Transverse strain of MnAu2Sn (Heusler) as a function of strain along [111] under uniaxial stress

A series of MACE-MPA-0 calculations with MACE was used to identify the strain along [111] under uniaxial stress at which the transverse strain of MnAu2Sn (Heusler) comes to 0.3 %, within 0.1 %. Calculations are available only at the following settings: -1.5, -0.75, +0.75 and +1.5 %.

We began at +0.75 %, which yields -0.3 %. It is known that a crystal that is stretched in one direction usually shrinks across it. As the value so far was too low, the search moved to -0.75 %, where the result was 0.3 %. This agrees with the target of 0.3 % within the tolerance, and the search ends after two runs.